Searching crystals of two elements for a wanted effective electron mass

We search 10 crystals of two elements for one with an effective electron mass of 0.582 mₑ, allowing 0.020 mₑ either way. Each candidate is calculated on its own, with PBE in GPAW 26.7.0. From earlier calculations we already know the minimum direct gap of each candidate. Here they are:

```
candidate,structure,minimum direct gap (eV)
InS,Pnnm,1.71
Li3N,P6/mmm,1.17
SiO2,I-4,5.67
SiO2,Fd-3m,5.32
CO2,P4_12_12,6.77
NaI,CsCl type,2.83
ZnTe,P3m1,1.13
ZnS,P3m1,2.01
GeC7,P-43m,2.45
SnO2,I-4,2.27
```

To choose well, we use what earlier results show for crystals of two elements, namely that a larger minimum direct gap mostly comes with a larger effective electron mass.

We begin with GeC7, and the result is 0.435 mₑ.

The value is below the target. We move to a larger minimum direct gap and pick NaI, with 2.83 eV, which gives 0.252 mₑ.

This time the rule of thumb did not work: the result for NaI moved away from the target. Other things besides the minimum direct gap matter, and the search goes on. We are below the target, which points to a larger minimum direct gap. The next candidate is SiO2 (Fd-3m), with a minimum direct gap of 5.32 eV, and it gives 0.574 mₑ.

This is the one we were after, with the target of 0.582 mₑ met, and the search ends after three runs.